The question was at which biaxial strain in the (10-10) plane La2Pt3Ru3B4 (P6/mmm) would have a mean nearest-neighbour distance of 2.3196 Å, to within 0.0020 Å. Calculations with PET-OMat-S in UPET 0.3.1 were used to answer it. We were able to run the calculations at -3, -2, -1 and 0 % and at no other settings.

I started at 0 %, which gave 2.3265 Å. At this point the value was too high. From physics, stretching a crystal usually moves its atoms apart. Following this, -1 % was run next and gave 2.3140 Å. In the end no available setting worked. The target, 2.3196 Å, was between the values from -1 % and 0 %, and both missed the tolerance. The best of these was -1 % at 2.3140 Å. A linear fit between the two results suggested about -0.6 %.